We calculate the mean nearest-neighbour distance of 16 crystals that contain titanium one after the other with RPBE in SIESTA, until a value lies within 0.0200 Å of 2.5954 Å. The mean atomic mass of each candidate is known in advance:

| candidate | mean atomic mass (u) |
|---|---|
| TiNi2Pt (Heusler) | 90.1 |
| TiTaO4 (Cmmm) | 48.8 |
| TiO2 (P4_2/mnm) | 26.6 |
| Ti2O3 (R-3c) | 28.7 |
| TiTaC (R3m) | 80.3 |
| HfTiWN3 (P3m1) | 75.4 |
| ZrHfTi3N5 (Imm2) | 48.3 |
| Ti3AlN (Pm-3m) | 36.9 |
| TiAl2 (Cmmm) | 33.9 |
| Ba2TiSnO6 (P4mm) | 53.7 |
| TiN (rock salt) | 30.9 |
| HfTi2N3 (C2/c) | 52.7 |
| CaTiO3 (I4/mcm) | 27.2 |
| TiMoSi (P-62m) | 57.3 |
| Zr2HfTi2N5 (Immm) | 52.7 |
| BaTiO3 (R3m) | 46.6 |

Among crystals that contain titanium, a higher mean atomic mass has mostly gone with a larger mean nearest-neighbour distance in earlier results, and the search uses this as a guide. The first candidate is CaTiO3, with a mean nearest-neighbour distance of 2.0761 Å. That is too low, so a crystal with a higher mean atomic mass comes next: HfTiWN3, with a mean atomic mass of 75.4 u. It gives 2.1937 Å. Below target, so the search moves to TiNi2Pt, with a higher mean atomic mass (90.1 u), and obtains 2.5956 Å. This value matches the target of 2.5954 Å within the tolerance, so the search ends with this crystal.